Which of 14 films with (010) faces has an electron affinity of 2.95 eV, within 0.07 eV? We calculate the electron affinity for one candidate at a time with AM05 in SIESTA. The geometries come from an earlier relaxation with PBEsol.

Earlier calculations give the band gap of each candidate:

```
candidate        crystal structure              film  band gap (eV)
In3SbP2(010)                  Imm2            19.4 Å          0.478
TaNbO5(010)                     Cm             9.6 Å          1.953
MgSnO2(010)                 P2_1/m             5.3 Å          1.453
VTlO3(010)                    Pbcm             5.5 Å          3.102
GaInS3(010)                     Cc             6.7 Å          1.691
TaAlO4(010)                   Pbcn             5.6 Å          4.390
Ge2PNO(010)                     Cc             6.2 Å          1.319
SiGe(010)                     C2/c  11.8 Å, H-capped          0.991
SnPb2TeSe2(010)               Imm2             6.2 Å          0.978
AlGaIn3P5(010)                  Cm             6.0 Å          0.560
YTaO4(010)                    P2/c             5.4 Å          4.630
SiSn(010)                       Cm   4.2 Å, H-capped          1.889
TiPdSi2(010)                Pmc2_1             4.8 Å          0.187
MgSiN2(010)                 Pna2_1            12.9 Å          3.152
```

For films with (010) faces, earlier results show that a larger band gap mostly goes with a smaller electron affinity. This guides the choice.

The first candidate is TaNbO5(010). Its electron affinity comes out as 3.94 eV. We need to come down, so we choose TaAlO4(010), whose band gap is larger, at 4.390 eV. This gives 3.00 eV. That matches the target of 2.95 eV. The search ends here.